The question is which of 10 crystals of space group P2_1/c reaches a density of 6.2 g/cm³, to within 0.1 g/cm³. Each candidate is calculated separately with LDA, using VASP 6.6.1.

The table below lists the mean atomic mass of each candidate, which is already known.

```
candidate  mean atomic mass (u)
SrLa2HfO6                  64.0
Sr2ZnWO6                   52.0
Ca2ZnWO6                   42.5
TaSN                       75.7
HfO2                       70.2
HfSe2                     112.1
CaLa2HfO6                  59.2
HfWO4                      71.1
WO3                        58.0
BaLa2HfO6                  69.0
```

Among crystals of space group P2_1/c, a higher mean atomic mass mostly goes with a higher density, as earlier results show. We use this to choose among the candidates.

Candidate 1 is WO3, with a calculated density of 7.4 g/cm³.

The value exceeds the target, so a crystal with a lower mean atomic mass comes next. For Ca2ZnWO6, with 42.5 u, the result is 6.3 g/cm³.

This crystal meets the target of 6.2 g/cm³ within the tolerance. The search ends here, after two runs.